Target: a band gap of 3.765 eV ± 0.020 eV for Cs2IBr (P4/mmm). Runs with PBEsol in VASP vary the share of Cs replaced by Rb until the target is met. Runs are possible only at 0, 25, 50, 75 and 100 %.

We start at 75 % and get 3.397 eV. The result falls short of the target. With one run the direction is unknown, so the next run uses 100 %, which gives 3.304 eV. The last step went the wrong way, so the next run lies on the other side, at 50 %. It gives 3.496 eV. The last step helped but did not go far enough. We push on to 25 %, which gives 3.633 eV. A straight line through the last two runs reaches the target near 1 %. The nearest available setting is 0 %, which gives 3.776 eV. With this result inside the tolerance, the search ends. It takes five runs in all.